Which of the crystals that contain fluorine reaches the wanted minimum direct gap?

Among 16 crystals that contain fluorine, we look for a minimum direct gap of 4.2 eV within 0.4 eV, running GLLB-SC calculations in GPAW for one candidate at a time. We relax the crystal structures with r2SCAN before these calculations. We already know the mean atomic mass of all candidates, as the following table shows.

```
candidate,structure,mean atomic mass (u)
SnClF,P4/nmm,58
Na3InF6,Fm-3m,30
Rb2KAsF6,Fm-3m,40
BaMgI2F2,Cm,76
CaF2,fluorite,26
Ti4Pb2O9F2,C2/m,46
InF3,R-3c,43
BeF2,P6_222,16
GaH3NF3,Aem2,18
Cd2HgF6,P-3m1,60
KMgF3,cubic perovskite,24
BaZnF4,Cmc2_1,46
Rb2SiF6,Fm-3m,35
K2SnF6,Fm-3m,35
K2HfF6,Fm-3m,41
CdSnF6,R-3,43
```

The choice follows a trend from earlier results for crystals that contain fluorine: where the mean atomic mass is higher, the minimum direct gap is mostly smaller.

The first candidate is CdSnF6, and its minimum direct gap comes out at 7.4 eV. Too high. We therefore turn to SnClF, whose mean atomic mass is higher at 58 u, and obtain 4.7 eV. The linear estimate through the last two points is a mean atomic mass of 61 u. The nearest candidate still open is Cd2HgF6, with 60 u. The result is 4.5 eV. This crystal is the one the search looks for, so it ends here.